## What biaxial strain in the (0001) plane gives ZrHf2Nb2N5 (R-3m) the density we are after

The question was at which biaxial strain in the (0001) plane the density of ZrHf2Nb2N5 (R-3m) reaches 10.323 g/cm³, to within 0.020 g/cm³. I've tried to answer it with PBE calculations in VASP. We can run at -2, -1, 0, +1 and +2 %, but not at anything in between or beyond those.

I started at 0 %, which gave 10.253 g/cm³. So far the value had come out too low. As stretching a crystal usually lowers its density, the sensible next step was −2 %, and that run gave 10.487 g/cm³. Going by a straight line through the two most recent runs, the target should lie near −0.6 %. I used the nearest available setting, −1 %, which gave 10.368 g/cm³. So the search ends without a match. The target, 10.323 g/cm³, falls between the results for the neighbouring settings −1 % and 0 %, and neither is within the tolerance. The closest result is 10.368 g/cm³, for −1 %. On a straight line between the two, the target would be met at about −0.6 %.